Search over biaxial strain in the (0001) plane for SiGe2Sn (P6_3mc): the strain normal to the plane should come to 0.6 % within 0.1 %. Calculations: GFN1-xTB, tblite 0.8.0. Runs are limited to -1.6, -0.8, +0.8 and +1.6 %.

Starting at +1.6 %, the result is -1.1 %. Current value: too low. It is known that a crystal that is stretched in a plane usually gets thinner across it. This points to -0.8 % as the next setting, and it gives 0.6 %. That is near enough to 0.6 %, so the search ends after two runs.